The question is which of 12 crystals of space group P3m1 has an elastic constant C11 of 262 GPa, within 20 GPa. I calculate the elastic constant C11 with PBEsol in the unnamed code, one candidate at a time. The table below lists the mean nearest-neighbour distance of each candidate from earlier calculations.

| candidate | mean nearest-neighbour distance (Å) |
|---|---|
| Ta2V2CN | 2.063 |
| In4AsP3 | 2.558 |
| B3Sb2As | 2.165 |
| AlGaIn4As6 | 2.551 |
| Ta2W2CN3 | 2.181 |
| Ta3VN2 | 2.105 |
| Al2GaB3N6 | 1.659 |
| Cd6TeSe5 | 2.648 |
| Nb2CoNi2Si4 | 2.346 |
| TiWC | 2.103 |
| ZnCdSe2 | 2.491 |
| AlGaCO | 1.937 |

The choice follows a trend from earlier results for crystals of space group P3m1: a larger mean nearest-neighbour distance mostly comes with a lower elastic constant C11.

1. The first candidate is AlGaIn4As6, with an elastic constant C11 of 100 GPa.
2. The result falls short, so a crystal with a smaller mean nearest-neighbour distance comes next. For Nb2CoNi2Si4 (2.346 Å) I get 242 GPa.

This meets the target 262 GPa within the tolerance, and the search ends with this crystal.